### The biaxial strain in the (001) plane at which ScAlIn2N4 (P2/m) reaches the wanted in-plane stress

The aim was an in-plane stress of -4.5 GPa for ScAlIn2N4 (P2/m), within 0.9 GPa, by adjusting the biaxial strain in the (001) plane. All runs were PBEsol calculations in VASP 6.6.1. The set-up only allows runs at -2, -1, +1 and +2 %, so I can't check any intermediate values.

At +2 %, the starting point, the result was 8.1 GPa. Because more stretching needs more tensile stress, a value that is too high tells you which side of the range to search. I therefore went to +1 % and got 4.2 GPa. Drawing a straight line through the last two results gives about -1.2 % for the target. The closest setting I could use was -1 %, and there the result was -4.6 GPa. That falls within the tolerance, so no further runs were needed.